We search among 13 films with (11-20) faces for one with an electron affinity of 3.99 eV. A difference of 0.05 eV is allowed. Each candidate is calculated in turn with PBE in Quantum ESPRESSO 7.5. Before these calculations, all structures had been relaxed with PBEsol. For each candidate, earlier calculations provide the band gap. The following table collects them.

```json
[
  {"candidate": "GaAlSb2(11-20)", "crystal structure": "R3m", "film": "13.0 Å", "band gap (eV)": 0.6},
  {"candidate": "Si5Sn(11-20)", "crystal structure": "P3m1", "film": "7.9 Å, H-capped", "band gap (eV)": 1.2},
  {"candidate": "SiGe2Sn(11-20)", "crystal structure": "R3m", "film": "4.1 Å, H-capped", "band gap (eV)": 1.9},
  {"candidate": "InN(11-20)", "crystal structure": "–", "film": "7 Å, In at the surface", "band gap (eV)": 0.5},
  {"candidate": "LaAlH6(11-20)", "crystal structure": "R-3m", "film": "9.7 Å", "band gap (eV)": 2.1},
  {"candidate": "MgZnTe2(11-20)", "crystal structure": "P3m1", "film": "8.8 Å", "band gap (eV)": 2.3},
  {"candidate": "GaAlP2(11-20)", "crystal structure": "–", "film": "8 Å, P at the surface", "band gap (eV)": 1.3},
  {"candidate": "Cd2TeSe(11-20)", "crystal structure": "P3m1", "film": "8.9 Å", "band gap (eV)": 1.6},
  {"candidate": "Na4H2ClF(11-20)", "crystal structure": "–", "film": "7 Å, F at the surface", "band gap (eV)": 2.9},
  {"candidate": "AgBiPI(11-20)", "crystal structure": "R3m", "film": "8.1 Å", "band gap (eV)": 0.7},
  {"candidate": "Pb2SeS(11-20)", "crystal structure": "R-3m", "film": "8.5 Å", "band gap (eV)": 1.2},
  {"candidate": "Pb2TeS(11-20)", "crystal structure": "R-3m", "film": "4.4 Å", "band gap (eV)": 1.5},
  {"candidate": "MgGeN2(11-20)", "crystal structure": "P3m1", "film": "9.6 Å", "band gap (eV)": 0.8}
]
```

We choose the next candidate with a rule from earlier results. For films with (11-20) faces, the electron affinity is mostly smaller when the band gap is larger. The first candidate is MgZnTe2(11-20). Its electron affinity comes out as 3.27 eV. The result is too low. A crystal with a smaller band gap should help. We choose Cd2TeSe(11-20), at 1.6 eV, and get 3.97 eV. We have found a match. Cd2TeSe(11-20) gives 3.97 eV.